To find the biaxial strain in the (11-20) plane that brings the maximum zone-centre phonon frequency without LO shift of CuAuSnBi (P3m1) to 168.52 cm⁻¹ within 2.00 cm⁻¹, runs with SevenNet-l3i5 in SevenNet 0.13.0 are made at several settings. Runs could be performed at -2, -1, 0, +1 and +2 % and at no other settings.

At 0 %, the first run yields 150.77 cm⁻¹. Too low as it stands, the result leaves the direction open, so the next run is placed at -2 %. It gives 168.06 cm⁻¹. Since this is within the tolerance of the target value, the search was complete after two runs.